Identifying a crystal with a specified electron affinity among films with (010) faces that contain carbon

The question is which of 8 films with (010) faces that contain carbon has an electron affinity within 0.08 eV of 3.63 eV. PBEsol calculations in VASP 6.6.1 are done for one candidate at a time.

From earlier calculations, the band gap of each candidate is known. The values are given in the following table.

| candidate | crystal structure | film | band gap (eV) |
|---|---|---|---|
| LiC(010) | Immm | 7.2 Å | 2.5 |
| LaCN2Cl(010) | P2_1/m | 6.0 Å | 2.9 |
| Pb3Se2C3O7(010) | – | 8 Å, Se at the surface | 1.7 |
| Si2GeC(010) | Cm | 3.5 Å | 0.9 |
| KLaC2O6(010) | Cm | 7.8 Å | 4.2 |
| CaCd2C3N6(010) | C2/m | 16.0 Å | 2.5 |
| Si2CSO(010) | Cc | 9.3 Å | 2.0 |
| KSeCN(010) | Pbcm | 13.4 Å | 3.6 |

For films with (010) faces that contain carbon, earlier results indicate that the electron affinity is mostly smaller when the band gap is larger. This rule guided the next choice.

The first candidate is LaCN2Cl(010), with an electron affinity of 2.81 eV.

Since the value is too low, the next candidate should have a smaller band gap. Si2CSO(010) (2.0 eV) is chosen and gives 4.23 eV.

The value exceeds the target. Next is LiC(010), whose band gap is larger, at 2.5 eV. The result is 3.66 eV.

The search ends here, as this crystal fits the target. In total, three runs were made.